At which biaxial strain in the (100) plane does the density of Mg2AlCuSe4 (I-42m) come to 3.942 g/cm³, within 0.006 g/cm³? We answer this with calculations using r2SCAN+D4+SOC in the unnamed code. We restrict the calculations to the settings -3, -1.5, 0, +1.5 and +3 %, since the setup admits no others.

The first run, at 0 %, gives 3.996 g/cm³. So far the value is too high. We know that stretching a crystal usually lowers its density. The next run therefore uses +1.5 % and returns 3.959 g/cm³. The value moves toward the target but falls short, so we go further, to +3 %, and obtain 3.929 g/cm³. The search ends without a match. Settings +1.5 % and +3 % sit next to each other and their results enclose 3.942 g/cm³, yet both miss the tolerance. The nearer one is +3 % at 3.929 g/cm³. Interpolating linearly between them gives roughly +2.3 %.